The goal is to find, among 12 crystals of three elements, a crystal with an elastic constant C11 of 65 GPa. A deviation of 10 GPa is accepted. The elastic constant C11 of each candidate is computed separately with PET-OMAD-S in UPET.

Earlier calculations provide one mean nearest-neighbour distance per candidate. The table lists these values.

| candidate | structure | mean nearest-neighbour distance (Å) |
|---|---|---|
| Mg4SnN4 | P-43m | 2.090 |
| LiCdAs | half-Heusler | 2.700 |
| RuWMo2 | Heusler | 2.694 |
| CoAgO2 | P6_3/mmc | 1.948 |
| ZrZnIr2 | Heusler | 2.712 |
| LiGa2Rh | Heusler | 2.591 |
| LuHgSn | half-Heusler | 2.936 |
| YPt2Sn | Heusler | 2.912 |
| Ta2VN3 | P-6 | 2.048 |
| LiIn2Ge | F-43m | 3.029 |
| ZrAlCu2 | Heusler | 2.672 |
| Ga2PN | P3m1 | 2.064 |

Earlier results for crystals of three elements show that those with a larger mean nearest-neighbour distance mostly have a lower elastic constant C11. This trend guides the choice of candidates.

The calculation for Mg4SnN4 comes first. It yields 227 GPa. This is too high. A crystal with a larger mean nearest-neighbour distance is next: LiGa2Rh, with 2.591 Å. It gives 127 GPa. The target is estimated at a mean nearest-neighbour distance of about 2.902 Å by a straight line through the last two points, and YPt2Sn, with 2.912 Å, is the closest remaining choice. It gives 144 GPa. Contrary to expectation, YPt2Sn moved the result away from the target. The mean nearest-neighbour distance is only a rough guide. To bring the value down toward the target, a larger mean nearest-neighbour distance was tried: LiIn2Ge, at 3.029 Å, which gave 32 GPa. From a linear estimate through the last two points, the target lies at a mean nearest-neighbour distance of about 2.995 Å. LuHgSn, at 2.936 Å, comes closest and returns 69 GPa. This crystal meets the requirement. The search ends after five runs.